### Searching crystals that contain indium for a target Young's modulus

Which of 14 crystals that contain indium has a Young's modulus of 147 GPa, within 4 GPa? The Young's modulus is calculated with PET-MAD-S 1.6 in UPET for one candidate at a time. For each candidate the mean nearest-neighbour distance is already known from earlier work of this kind and appears in the table that follows.

| candidate | structure | mean nearest-neighbour distance (Å) |
|---|---|---|
| Ca2InAgSe4 | I-42m | 2.6759 |
| Ga2In4Sb3As2P | C2 | 2.5519 |
| Al3In2AsP4 | R3m | 2.4087 |
| AlGa2In3P6 | P3m1 | 2.4339 |
| La3Ga2InPt3 | Amm2 | 2.8424 |
| Sc4GaInN6 | C2/m | 2.2010 |
| InBAsP | Pmm2 | 2.2036 |
| GaInSb2 | P-4m2 | 2.7168 |
| Sc2AlIn3N6 | P31m | 2.0271 |
| Al2In2Se3S3 | C2 | 2.4755 |
| AlIn2As3 | I-4m2 | 2.5552 |
| Al2InPN2 | P3m1 | 2.0435 |
| Al2In3As2P3 | Cm | 2.4423 |
| InB5Sb4As2 | P3m1 | 2.2179 |

The choice of candidates rests on earlier results for crystals that contain indium: in these, a larger mean nearest-neighbour distance usually comes with a lower Young's modulus.

The calculation for the first candidate, La3Ga2InPt3, yields 80 GPa. To raise the value, a crystal with a smaller mean nearest-neighbour distance is needed. AlIn2As3, with 2.5552 Å, gives 77 GPa. Against the rule of thumb, AlIn2As3 moved the value away from the target. The mean nearest-neighbour distance alone does not decide the result, and the search continues. Since the value is too low, InB5Sb4As2 is chosen next for its smaller mean nearest-neighbour distance of 2.2179 Å. It yields 149 GPa. This crystal meets the target, and the search ends after three runs.